### Selecting a crystal with a prescribed longitudinal speed of sound from crystals of space group F-43m

The search covers 11 crystals of space group F-43m and seeks a longitudinal speed of sound of 9.0 km/s, within 0.2 km/s. The longitudinal speed of sound of each candidate is calculated separately with AM05 in SIESTA.

The mean atomic mass of each candidate is already known and is listed below.

| candidate | mean atomic mass (u) |
|---|---|
| MgZnIn4O8 | 48 |
| LiAl5S8 | 28 |
| CsLiCrO4 | 37 |
| CsLiWO4 | 55 |
| TiSiO4 | 23 |
| SiCO4 | 17 |
| Al5AuS8 | 42 |
| ReTeS | 115 |
| SiGeO4 | 27 |
| CsLiMoO4 | 43 |
| SnSiO4 | 35 |

Among crystals of space group F-43m, a higher mean atomic mass mostly goes with a smaller value of longitudinal speed of sound, according to earlier results. The search makes use of this.

For CsLiWO4, the first candidate, the calculation gives 3.4 km/s.

The result lies below the target. The search therefore moves to SiCO4, whose mean atomic mass is lower at 17 u, and obtains 10.9 km/s.

A linear estimate from the last two results puts the target near a mean atomic mass of 27 u. The nearest remaining candidate is SiGeO4 (27 u), which yields 8.5 km/s.

A straight line through the previous two results reaches the target at a mean atomic mass of about 25 u. Calculating TiSiO4, the closest remaining candidate at 23 u, gives 8.9 km/s.

This crystal matches the target 9.0 km/s, so the search stops here after four runs.